### Adjusting strain along [110] under uniaxial stress to reach a target transverse strain for LiAl (Fd-3m)

Using PET-OMat-S in UPET, I search for the strain along [110] under uniaxial stress that gives LiAl (Fd-3m) a transverse strain of −0.45 %, with a tolerance of 0.05 %. In this workflow I am limited to the settings -2, -1, +1 and +2 %.

I start at −2 %, which gives 0.51 %. So far the result has been too high. A crystal that is stretched in one direction usually shrinks across it, which is why I chose −1 % for the next run. The result was 0.24 %.

A straight line through the last two runs reaches the target at about +1.6 %. The nearest available setting is +2 %, which gives −0.43 %. The value is within the tolerance, which completes the search in three runs.